Screening of crystals of space group P-1 for a target transverse speed of sound

From a set of 13 crystals of space group P-1, a crystal with a transverse speed of sound of 4.9 km/s, within 0.1 km/s, is to be found by successive SevenNet-0 calculations with SevenNet.

For each candidate, the volume per atom obtained in earlier calculations is summarised in the table below.

| candidate | volume per atom (Å³) |
|---|---|
| YNbO4 | 12.9 |
| Hf2SiGeO8 | 10.7 |
| Cs3Mg3Br5Cl4 | 31.5 |
| YSc6GaN8 | 11.8 |
| KNaGa2O4 | 11.8 |
| Sc8AlGaN10 | 11.0 |
| Sr5P3O12 | 13.0 |
| Si2GeSnO8 | 9.5 |
| LaLuTa2O8 | 13.0 |
| Ta2NbMoO8 | 12.4 |
| Sr4Hf3NbO12 | 13.8 |
| ZnGe2O5 | 11.1 |
| NbMo3 | 16.5 |

Candidates are selected on the basis that, for crystals of space group P-1, earlier results mostly link a larger volume per atom with a lower transverse speed of sound.

1. The search begins with YSc6GaN8, for which a transverse speed of sound of 4.5 km/s is calculated.
2. A smaller volume per atom is sought next because the value is too low, and Si2GeSnO8, with a volume per atom of 9.5 Å³, gives 4.9 km/s.

This crystal is therefore the one sought, and the search was ended after two runs.